We search 12 crystals that contain bromine for one whose effective hole mass equals 1.033 mₑ within 0.030 mₑ. Each candidate requires a calculation with LDA, carried out in GPAW 26.7.0.

For each candidate, the band gap has already been calculated. These values are collected in the following table.

```
candidate,band gap (eV)
Ca4SiBr4 (P-43m),0.442
K4I2BrCl (P2_1/m),3.796
BaBrF (P4/nmm),4.560
LiAlBr4 (Cmmm),2.282
K4BrCl3 (Pmmm),4.508
RbPbI2Br (Pmmm),1.752
CsPb2Br5 (I4/mcm),2.834
Au4BrN (P-43m),1.022
Ga2AsBr (Pmn2_1),0.738
Ca4SiI3Br (P-43m),0.534
LiGaBr4 (Cmmm),1.010
Ca4SiIBr3 (P-43m),0.376
```

Since earlier results for crystals that contain bromine show that a larger band gap mostly comes with a larger effective hole mass, the candidates are chosen with this in mind. For LiGaBr4, taken first, the result is 0.962 mₑ. Since the value lies below the target, Au4BrN follows, with its larger band gap of 1.022 eV. It yields 0.328 mₑ. The result for Au4BrN moved away from the target, against the rule of thumb, so the band gap is not all that counts. The search continues. Since the value lies below the target, K4BrCl3 follows, with its larger band gap of 4.508 eV. It yields 0.897 mₑ. The result falls short of the target. The next candidate therefore has a larger band gap: BaBrF (4.560 eV), which gives 1.056 mₑ. This crystal is therefore the one that was sought, and the search ends here.